The aim is to find which of 9 crystals that contain antimony has an elastic constant C11 of 175.08 GPa, within 5.00 GPa. The elastic constant C11 is calculated for one candidate at a time with PET-OMAD-S in UPET.

Values of mean nearest-neighbour distance from earlier calculations are collected for all candidates in the following table.

| candidate | structure | mean nearest-neighbour distance (Å) |
|---|---|---|
| Ga5SbN4 | I-4m2 | 2.058 |
| Ga5BSb2N4 | P3m1 | 1.971 |
| Mo6SbSe8 | R-3 | 2.539 |
| NiCuSb2 | P-3m1 | 2.567 |
| Al4Bi2SbAs | P-42m | 2.589 |
| Al6Sb2AsP3 | P3m1 | 2.432 |
| GaIn4Sb5 | R3m | 2.768 |
| BSbAsP | R3m | 2.138 |
| KSnSb | P6_3mc | 3.097 |

For crystals that contain antimony, earlier results show that a larger mean nearest-neighbour distance mostly goes with a lower elastic constant C11, and the choice of candidates followed this trend.

1. The first candidate is Al6Sb2AsP3, and its elastic constant C11 comes out as 111.43 GPa.
2. Too low, so a crystal with a smaller mean nearest-neighbour distance is tried: Ga5SbN4, at 2.058 Å, which gives 206.01 GPa.
3. A straight line through the last two results suggests a mean nearest-neighbour distance near 2.180 Å. Of those remaining, BSbAsP (2.138 Å) is closest, and it gives 182.51 GPa.

We stopped after three runs because no untried candidate has a mean nearest-neighbour distance between 2.138 Å and 2.432 Å. According to the results and the search rule, this is the range where the wanted crystal should lie. Among the computed crystals, BSbAsP was closest, at 182.51 GPa.